Our aim is to find the pressure at which LaCu2 (P6/mmm) has a change in volume per atom of -6.541 %, within 0.300 %. To this end we carry out a series of PBEsol calculations in Quantum ESPRESSO 7.5. We should keep in mind that runs are possible only at 1.5, 3, 4.5 and 6 GPa.

Starting at 6 GPa, we obtain -7.091 %.
A value that is too low at an end of the range tells us which way to go, since settings exist on one side only. The next step is 4.5 GPa, and this run gives -5.776 %.
Between the neighbouring settings 4.5 GPa and 6 GPa the result passes through the target of -6.541 %, but neither of them lands within the tolerance. The best we can offer is 6 GPa, at -7.091 %. A straight line through the two results suggests that the target corresponds to roughly 5.4 GPa.